Among 13 films with (11-20) faces, which one has an electron affinity of 4.4 eV to within 0.1 eV? We calculate the electron affinity with PBE in CP2K, taking one candidate at a time. The following table gives the band gap for each candidate. All values come from earlier calculations.

| candidate | crystal structure | film | band gap (eV) |
|---|---|---|---|
| B2PN(11-20) | P3m1 | 7.2 Å | 1.06 |
| AlInTeC(11-20) | R3m | 3.6 Å | 0.82 |
| TiSiC2(11-20) | P3m1 | 8.1 Å | 1.01 |
| HfSiC2(11-20) | P3m1 | 6.7 Å | 1.02 |
| K2Sn2SbAs(11-20) | P3m1 | 6.5 Å | 0.54 |
| SrPbF4(11-20) | R-3m | 4.2 Å | 5.22 |
| Ga2AsP(11-20) | R3m | 5.9 Å | 0.45 |
| MgCdTe2(11-20) | P3m1 | 9.3 Å | 2.01 |
| Sc2AlInN4(11-20) | P3m1 | 6.9 Å | 1.57 |
| Al5As4P(11-20) | R3m | 4.0 Å | 2.04 |
| GaCuO2(11-20) | P6_3/mmc | 6.0 Å | 0.55 |
| Al2AsP(11-20) | R3m | 5.9 Å | 0.36 |
| Zr2Rh2BiSb(11-20) | R3m | 9.0 Å | 0.23 |

To guide the choice, we rely on earlier results for films with (11-20) faces: in these, a larger band gap is mostly found together with a smaller electron affinity. Starting with AlInTeC(11-20), we obtain an electron affinity of 4.1 eV. The result lies below the target, and we therefore turn to a crystal with a smaller band gap: Ga2AsP(11-20), whose band gap is 0.45 eV. It gives 4.8 eV. Drawing a straight line through the last two results, we expect the target near a band gap of 0.66 eV. The closest remaining candidate is GaCuO2(11-20) (0.55 eV), which yields 4.4 eV. This crystal therefore meets the target of 4.4 eV within the tolerance, and the search ends after three runs.